## A search over the share of O replaced by N for a target gap between filled and empty levels of AlGaO3 (C2/m)

At which share of O replaced by N does AlGaO3 (C2/m) attain a gap between filled and empty levels of 0.241 eV within 0.050 eV? I address this question with PBEsol+D3(BJ) in SIESTA 5.4.2. The structures used here had been relaxed beforehand with PBE, a different method. Only the settings 0, 5.56, 8.33 and 16.67 % could be computed, so the answer has to be chosen from among them.

A first calculation at 16.67 % results in 0.000 eV. My first result, obtained at one limit of the settings, was below the target. With only one direction left to explore, I ran 8.33 % next and obtained 0.252 eV. This matches the target of 0.241 eV within the tolerance, so I stopped the search after two runs. Between the runs, interpolation gives about 8.69 % as the setting for exactly 0.241 eV.